## Finding a wanted shear modulus among crystals of space group Pm-3m

We search 12 crystals of space group Pm-3m for one with a shear modulus of 17 GPa, within 3 GPa. Each candidate is calculated in turn with PET-OMat-S in UPET 0.3.1.

Here are the mean nearest-neighbour distances of the candidates, from calculations done before.

```
candidate  mean nearest-neighbour distance (Å)
Y4PN3                                   2.5701
La3InSi                                 3.0898
Sn4TeS3                                 3.0074
Sc3AlC                                  2.4425
Ga3AlAs4                                2.6824
Sc3AlSi                                 2.6949
HoY3N4                                  2.4484
HgPb3Te4                                3.2398
Fe8Co3Ni                                2.3619
Sc3AlGe                                 2.7212
LiNi3C                                  2.0249
CoNi3H4                                 1.8551
```

Among crystals of space group Pm-3m, a larger mean nearest-neighbour distance has in earlier results mostly gone with a lower shear modulus, and we use this to pick the next candidate.

We start with HoY3N4, which gives 121 GPa. We need a lower value, so we choose La3InSi with its larger mean nearest-neighbour distance of 3.0898 Å. It gives 24 GPa. A straight line through the last two results puts the target at a mean nearest-neighbour distance of about 3.1361 Å. Of the crystals left, HgPb3Te4 comes nearest, at 3.2398 Å, and gives 17 GPa. This crystal is the one we were looking for.